### Step by step: matching a target minimum direct gap among crystals that contain zinc

The task is to pick, from 10 crystals that contain zinc, a crystal whose minimum direct gap is 2.0 eV, give or take 0.1 eV. Each candidate is calculated in turn with r2SCAN+rVV10, using VASP 6.6.1. Before these calculations, the crystal structures had been relaxed with PBEsol.

The following table gives the mean atomic mass of each candidate. These values are known before the search begins.

| candidate | structure | mean atomic mass (u) |
|---|---|---|
| MgZnO2 | I4_1/amd | 30.4 |
| ZnSe | wurtzite | 72.2 |
| Mg5ZnO6 | C2/m | 23.6 |
| ZnHgSeS | R3m | 94.3 |
| ZnO | wurtzite | 40.7 |
| ZnS | wurtzite | 48.7 |
| ScZnAlO4 | R3m | 28.8 |
| Sr2ZnN2 | I4/mmm | 53.7 |
| ZnCdO2 | R3m | 52.4 |
| ZnTe | wurtzite | 96.5 |

Among crystals that contain zinc, a higher mean atomic mass mostly goes together with a smaller minimum direct gap, as earlier results show. This gives us a useful hint for choosing the next candidate. We start with Mg5ZnO6, whose minimum direct gap comes out as 4.6 eV. Since the value exceeds the target, the next candidate should have a higher mean atomic mass. The calculation for ZnSe, whose mean atomic mass is 72.2 u, gives 2.0 eV. This matches the target of 2.0 eV, so this crystal is the one we were looking for. The search took two runs.